### The density of crystals of space group R3m and the search for a target value

Among 10 crystals of space group R3m, we search for one with a density of 5.359 g/cm³ within 0.200 g/cm³, calculating each candidate separately with PBEsol in VASP 6.6.1.

The candidates and their known mean atomic masses are listed in the table.

| candidate | mean atomic mass (u) |
|---|---|
| Al | 27.0 |
| BAs | 42.9 |
| Ta3Au2AsO13 | 64.2 |
| CSO | 20.0 |
| Al2O3 | 20.4 |
| HfO2 | 70.2 |
| MoS2 | 53.4 |
| NaCl | 29.2 |
| GeSbTe3 | 115.4 |
| CsMgBiO3 | 69.0 |

Earlier results for crystals of space group R3m show that those with a higher mean atomic mass mostly have a higher density. This was used to guide the choice of the next candidate.

GeSbTe3 is calculated first, with a result of 6.636 g/cm³. Too high, so a crystal with a lower mean atomic mass is tried: HfO2, at 70.2 u, which gives 8.376 g/cm³. The result of HfO2 goes against the rule of thumb and lies further from the target, so the mean atomic mass does not explain everything. The search continues. Since the value is too high, the next candidate is Al, with a lower mean atomic mass of 27.0 u. Its result is 2.760 g/cm³. The last two results give a linear estimate of about 47.0 u for the mean atomic mass. Among the candidates left, BAs is closest with 42.9 u, and its result is 5.219 g/cm³. The result matches the target of 5.359 g/cm³ within the tolerance, so this crystal is the one sought.